Sc2Fe17C3 (R-3m): setting the volume per atom by strain along [0001] under uniaxial stress

The question is which strain along [0001] under uniaxial stress brings the volume per atom of Sc2Fe17C3 (R-3m) to 11.010 Å³, within 0.010 Å³. Calculations with PBEsol in VASP 6.6.1 answer it. The set of possible settings is limited to -1.2, 0, +1.2 and +2.4 %.

At 0 %, the first result is 11.082 Å³. So far the result is too high. Since stretching a crystal usually gives it more volume, the next setting is -1.2 %. It gave 11.005 Å³. The value falls inside the tolerance. The search took two runs in all.